One of 11 crystals of space group Pmm2 that contain tin is to be found whose mean nearest-neighbour distance is 2.99 Å, to within 0.04 Å. MACE-MPA-0 calculations in MACE 0.3.16 treat one candidate at a time. Known beforehand is the mean atomic mass of every candidate:

| candidate | mean atomic mass (u) |
|---|---|
| Ag2AuSn | 132.9 |
| AuSn2BiO6 | 73.9 |
| GeSnPb3C3 | 106.1 |
| ZrHfSn2O8 | 52.9 |
| AuSn2SbO6 | 65.2 |
| AuSn2AsO6 | 60.5 |
| HfAg5Sn2 | 119.4 |
| SnPbBi2O6 | 84.0 |
| AuSn2PO6 | 56.1 |
| ZrHf2SnO8 | 57.9 |
| HfSnPb2O6 | 80.8 |

Earlier results for crystals of space group Pmm2 that contain tin show that those with a higher mean atomic mass mostly have a larger mean nearest-neighbour distance. This guides the choice.

The first candidate is AuSn2BiO6. Its mean nearest-neighbour distance comes out as 2.09 Å.

Since the value is too low, the next candidate has a higher mean atomic mass: Ag2AuSn, with 132.9 u. Result: 2.97 Å.

This matches the target of 2.99 Å, so this crystal is the one sought. The search ends after two runs.